Using VASP 6.6.1 at the PBE+D3(BJ) level, we searched for the pressure giving MgSnO2 (P4mm) an effective hole mass of 0.625 mₑ, within 0.040 mₑ. Only 0, 2, 4 and 6 GPa can be used as settings for the runs.

The first run, at 0 GPa, gives 1.618 mₑ. Starting from an extreme setting gave a value above the target. That leaves only the settings on one side, and 4 GPa comes next, at 0.628 mₑ. That meets the tolerance, and the search finishes after two runs.